Which of 8 crystals that contain aluminium comes to an effective hole mass of 1.22 mₑ, give or take 0.04 mₑ? To find out, PBE calculations in CP2K are run for one candidate at a time. Earlier calculations give the band gap of each candidate, as listed in the table below.

| candidate | structure | band gap (eV) |
|---|---|---|
| AlGa2P2N | Imm2 | 0.36 |
| ZrAl2PbO6 | Imm2 | 2.36 |
| ScAl6InN8 | R-3m | 1.37 |
| Al2InN3 | Cm | 1.61 |
| Sc3AlGaN5 | Imm2 | 0.87 |
| Al2GaSbAs2 | I-4m2 | 0.74 |
| ZrAlIn2BO6 | R3m | 2.50 |
| AlGa6P7 | R3m | 1.59 |

For crystals that contain aluminium, earlier calculations indicate that where the band gap is larger, the effective hole mass is mostly larger as well. This trend steers the search. The crystal Sc3AlGaN5 comes first, and its effective hole mass turns out to be 0.44 mₑ. That is too low, so a crystal with a larger band gap is chosen next: ZrAl2PbO6, whose band gap is 2.36 eV. It gives 1.22 mₑ. The result lies within the allowed deviation from the target, and this crystal ends the search.